Selecting among crystals that contain potassium by formation energy

The question here is which of 14 crystals that contain potassium has a formation energy of -0.7760 eV/atom, within 0.1000 eV/atom, with the formation energy calculated for one candidate at a time at the PBEsol level in VASP 6.6.1. Previous calculations have established the mean nearest-neighbour distance for each candidate, and the table that follows gathers these results.

| candidate | structure | mean nearest-neighbour distance (Å) |
|---|---|---|
| K2AgPdF6 | Fm-3m | 2.2652 |
| KLiTa2Se6 | R3 | 2.5613 |
| K2LuCuI6 | Fm-3m | 3.0589 |
| K2Br3 | R-3c | 3.2045 |
| K2Mg2SbP | Imma | 2.9533 |
| K2PdCl4 | P4/mmm | 2.5555 |
| KCrSe2 | R3m | 2.7075 |
| K2LaNdO4 | I-4m2 | 2.3701 |
| KLaTi2O6 | Fm-3m | 2.1042 |
| KAs4IO6 | P6/mmm | 2.0830 |
| CsKMg2F6 | Fm-3m | 2.2147 |
| KTlI2 | P-3m1 | 3.4794 |
| KLiS | P6_3/mmc | 2.6949 |
| K3I2Br | P4/mmm | 3.5664 |

The choice of candidates was guided by earlier results for crystals that contain potassium, in which a larger mean nearest-neighbour distance is mostly accompanied by a higher formation energy.

Beginning with K2AgPdF6, one obtains a formation energy of -1.8831 eV/atom. Since the target is undershot, the next candidate is K2Mg2SbP, whose mean nearest-neighbour distance is larger at 2.9533 Å, and it returns -0.6070 eV/atom. On a linear estimate from the two latest results, the target corresponds to a mean nearest-neighbour distance of roughly 2.8622 Å, so KCrSe2 (2.7075 Å), the closest of those left, is calculated next and yields -0.7855 eV/atom. The crystal thus satisfies the requirement, and the search concluded after three runs.